# Screening crystals that contain chlorine by elastic constant C33

Goal of this workflow: among 9 crystals that contain chlorine, find one whose elastic constant C33 is within 3.00 GPa of 96.66 GPa. The candidates are calculated one at a time in SevenNet at the SevenNet-l3i5 level.

For reference, the candidates and their formation energies from earlier calculations are:

```
candidate	structure	formation energy (eV/atom)
Mg4AsCl5	P-62m	-1.504
In2Pd3PCl	R3m	-0.491
Ni2NCl	P4_2	0.155
CuAgCl2	P4/mmm	-0.282
Cu2BrCl	P3m1	-0.365
K2ReCl2F4	P4/mmm	-1.697
Cs2CdCl2F2	I4/mmm	-2.053
Pt2NCl	P4_2	0.367
Cs2RbCl3	I4/mmm	-1.988
```

The search draws on a trend seen in earlier results for crystals that contain chlorine: a higher formation energy mostly comes with a higher elastic constant C33.

1. The first candidate is Cu2BrCl, and its elastic constant C33 comes out at 71.10 GPa.
2. Too low, so we pick a candidate with a higher formation energy. Pt2NCl has 0.367 eV/atom and gives 95.93 GPa.

This is the crystal we were looking for, and the search ends here.